Matching a required lattice parameter a within crystals of space group P2_13

A lattice parameter a of 4.494 Å, to within 0.070 Å, is sought among 10 crystals of space group P2_13. One candidate at a time is calculated with PBEsol in the unnamed code. The following table gives the mean atomic mass, already known, for every candidate.

| candidate | mean atomic mass (u) |
|---|---|
| AlAg | 67.4 |
| NbGe | 82.8 |
| RhAsTe | 101.8 |
| MnSi | 41.5 |
| OsPb | 198.7 |
| RuTeSe | 102.5 |
| TaGe | 126.8 |
| AlPd | 66.7 |
| HfSO | 75.5 |
| NiSi | 43.4 |

Earlier results for crystals of space group P2_13 show that a higher mean atomic mass mostly goes with a larger lattice parameter a. This is used to guide the choice of candidates.

For NbGe, the first candidate, a lattice parameter a of 5.100 Å is calculated.

Since the result is too high, a lower mean atomic mass is required. The candidate MnSi (41.5 u) gives 4.470 Å.

This is the crystal that was sought, and the search ends after two runs.